## Tuning the mean nearest-neighbour distance of NiICl (single layer) by means of the biaxial strain in its plane

This workflow searches for the biaxial strain in its plane that brings the mean nearest-neighbour distance of NiICl (single layer) to 2.60 Å (tolerance 0.01 Å). Each run is a MACE-MPA-0 calculation in MACE. The workflow supports runs at the following settings only: -1.2, 0, +1.2 and +2.4 %.

At 0 %, the initial run yields 2.56 Å. Because stretching a crystal usually moves its atoms apart and the current value is too low, the workflow selects +2.4 % as the next setting. It returns 2.60 Å. This meets the target of 2.60 Å within the tolerance, which concludes the search.